## Search among films with (11-20) faces for a given surface energy

Which of 13 films with (11-20) faces has a surface energy of 0.95 J/m², within 0.08 J/m²? We calculate the surface energy for one candidate at a time with r2SCAN+rVV10 in the unnamed code. The following table gives the known mean nearest-neighbour distance of the candidates. All values are from earlier calculations.

```
candidate        crystal structure    film  mean nearest-neighbour distance (Å)
Al2PN(11-20)                  P3m1   8.7 Å                                1.972
Al5As3P2(11-20)                R3m   8.0 Å                                2.378
WSiC2(11-20)                  P3m1   6.2 Å                                1.876
LaI(11-20)               NiAs type   9.9 Å                                3.257
Y2ScGaN4(11-20)                R3m   6.6 Å                                2.079
NaBiO3(11-20)                  R-3  11.2 Å                                2.112
CdPbSeS(11-20)                 R3m   6.3 Å                                2.606
InGaZnO4(11-20)                R3m   6.7 Å                                1.929
BaMg2As2(11-20)              P-3m1   6.7 Å                                2.756
Si3PbC4(11-20)                P3m1   8.1 Å                                1.839
InCu2Sb(11-20)               P-6m2  12.6 Å                                2.568
MgZn3O4(11-20)                P3m1   8.2 Å                                1.915
TaWC(11-20)                   P3m1   4.6 Å                                2.079
```

In earlier results for films with (11-20) faces, the mean nearest-neighbour distance and the surface energy mostly move in opposite directions. A larger mean nearest-neighbour distance points to a lower surface energy. This guides the search.

The first candidate is Si3PbC4(11-20). Its surface energy comes out as 1.45 J/m². Too high. We pick a candidate with a larger mean nearest-neighbour distance, Y2ScGaN4(11-20) (2.079 Å). The result is 2.10 J/m². Against the rule of thumb, Y2ScGaN4(11-20) moved away from the target. Other factors than mean nearest-neighbour distance matter too. We go on. Being above the target, the result points to a crystal with a larger mean nearest-neighbour distance. For CdPbSeS(11-20), with 2.606 Å, the calculation gives 0.45 J/m². A linear estimate from the last two results gives a mean nearest-neighbour distance of about 2.446 Å. The closest remaining candidate is Al5As3P2(11-20), at 2.378 Å. The result is 1.02 J/m². The search is complete. This is the crystal it was looking for.